Which of the crystals of space group Cc has the wanted band gap

Here we look for a crystal among 11 crystals of space group Cc with a band gap of 0.58 eV, within 0.10 eV, calculating the band gap with PBE in the unnamed code candidate by candidate.

For each candidate, the mean nearest-neighbour distance is known from earlier calculations:

| candidate | mean nearest-neighbour distance (Å) |
|---|---|
| In2S3 | 2.463 |
| Lu4NbGaO10 | 1.963 |
| ZrHf3N2 | 2.240 |
| GaCuSiO4 | 1.709 |
| YAlGaN3 | 1.973 |
| YPd3I2N2 | 2.208 |
| Al2S3 | 2.238 |
| GaCuSeS | 2.343 |
| Si2GeN4 | 1.763 |
| Nb4AsP3 | 2.550 |
| Ag2GeS3 | 2.337 |

Among crystals of space group Cc, a larger mean nearest-neighbour distance has mostly gone with a smaller band gap in earlier results. That is a useful guide for picking the next candidate.

The search starts with Al2S3, which gives 2.81 eV.

That is above the target. Next comes Nb4AsP3, with a larger mean nearest-neighbour distance of 2.550 Å, and it gives 0.00 eV.

Drawing a straight line through the two latest results, the target should lie near a mean nearest-neighbour distance of 2.486 Å. The closest remaining candidate is In2S3 (2.463 Å), which yields 1.02 eV.

After three runs, the search ends without a match. The results so far and the rule that guided the search point to a mean nearest-neighbour distance between 2.463 Å and 2.550 Å, but none of the untried candidates falls in that range. The closest result was that of In2S3, at 1.02 eV.